Selection of a crystal with a given elastic constant C12 from a set of crystals of space group I4/mmm

Which of 9 crystals of space group I4/mmm has an elastic constant C12 of 97.95 GPa, to within 7.00 GPa, is determined by calculating one candidate after another with GFN1-xTB in tblite 0.8.0.

The candidates are listed below together with their volume per atom, taken from earlier calculations.

| candidate | volume per atom (Å³) |
|---|---|
| TaW6 | 16.8 |
| Nb7V | 17.7 |
| Cu5Cl4F | 16.9 |
| C | 5.9 |
| TaNb6 | 18.7 |
| Ag5Cl4F | 21.9 |
| ZnPb4Se5 | 25.5 |
| Ag5Br4F | 24.6 |
| Ag5I4F | 28.1 |

The choice of the next candidate was guided by earlier results for crystals of space group I4/mmm, according to which the elastic constant C12 mostly falls as the volume per atom rises. A first calculation is performed for TaW6 and yields an elastic constant C12 of 250.84 GPa. A crystal with a larger volume per atom is required because the result lies above the target. Ag5I4F, with a volume per atom of 28.1 Å³, is calculated next and gives 45.29 GPa. From a linear estimate, a volume per atom of about 25.2 Å³ is expected to give the target. The calculation is therefore performed for ZnPb4Se5 (25.5 Å³), the closest remaining candidate, giving 98.59 GPa. This crystal is thus the one sought, and no further candidates were calculated. In total, three runs were made.